We search 12 crystals of space group P2_1/c for a mean nearest-neighbour distance of 1.93 Å, within 0.03 Å, running r2SCAN+rVV10 in the unnamed plane-wave code for one candidate at a time.

The table below gives the known mean atomic mass of every candidate.

```
candidate,mean atomic mass (u)
ZrO2,41.07
HfO2,70.16
BiBr3,112.17
Y2Si2O7,31.45
SiS2,30.74
Ge2SeS,64.07
OsAsS,99.07
FeAsS,54.28
FeAsSe,69.91
Sb2O5,46.22
TiO2,26.62
ZnH6C2,10.61
```

Earlier results for crystals of space group P2_1/c point to a trend. A higher mean atomic mass mostly comes with a larger mean nearest-neighbour distance, so we pick candidates accordingly. The first candidate is ZrO2, with a mean nearest-neighbour distance of 2.09 Å. The last value is too high. A lower mean atomic mass points to SiS2, at 30.74 u, which gives 2.13 Å. The result for SiS2 moved away from the target, against the rule of thumb, so the mean atomic mass is not all that counts. The search goes on. We are above the target, so we go to ZnH6C2, whose mean atomic mass is lower at 10.61 u. This gives 1.19 Å. A straight line through the last two results puts the target at a mean atomic mass of about 26.46 u. Of the remaining candidates, TiO2 comes closest, with 26.62 u, and gives 1.91 Å. This crystal meets the target, and the search ends after four runs.